**Selection of a crystal by formation energy from crystals that contain lead**

Among 13 crystals that contain lead, a crystal with a formation energy of −3.1843 eV/atom, within 0.1000 eV/atom, was sought by calculating the formation energy of one candidate after another with LDA in GPAW 26.7.0. The volume per atom of each candidate is known from earlier calculations and is listed in the following table.

```
candidate	volume per atom (Å³)
RbKPb2Cl6 (P4/mmm)	33.19
Y6GaPbB2 (P4/mmm)	23.39
SnPbTeSe (I-4m2)	28.90
ZrTiPb2O6 (Pmm2)	13.09
Mg3PbO4 (I4mm)	16.21
SrHfTiPbO6 (I-4)	12.42
BaZr2PbO6 (P4/mmm)	13.96
CdPb2Se3 (P-3m1)	25.33
MgPb3Se4 (Pm-3m)	25.96
Ba2HfPbO6 (P4/mmm)	14.54
BaPb3 (R-3m)	31.30
CdSnPbCl6 (P312)	26.50
Be2Ge2Pb (P4/nmm)	16.26
```

The choice was guided by earlier results for crystals that contain lead, in which a larger volume per atom usually accompanied a higher formation energy.

The search begins with ZrTiPb2O6, which gives −2.7054 eV/atom. Since the value exceeds the target, the next candidate is SrHfTiPbO6, whose volume per atom is smaller at 12.42 Å³. Its result is −3.1675 eV/atom. This crystal is therefore the one that was sought, and the search ended there.